Locating the biaxial strain in the (001) plane that yields a desired density for Mg2ZnO3 (I4/mmm)

The aim is a density of 4.595 g/cm³ (tolerance 0.006 g/cm³) for Mg2ZnO3 (I4/mmm), to be reached by varying the biaxial strain in the (001) plane. Calculations use PBEsol in Quantum ESPRESSO 7.5. Only the settings 0, +0.75, +1.5 and +2.25 % are admissible for the calculations.

We start at 0 % and obtain 4.725 g/cm³. The value obtained so far is too high. It is known that stretching a crystal usually lowers its density, so the search moves to +1.5 % and obtains 4.639 g/cm³. Drawing a straight line through the last two results points to about +2.27 %. The run at +2.25 %, closest to this, gives 4.596 g/cm³. This lies within the tolerance, and the search ends after three runs.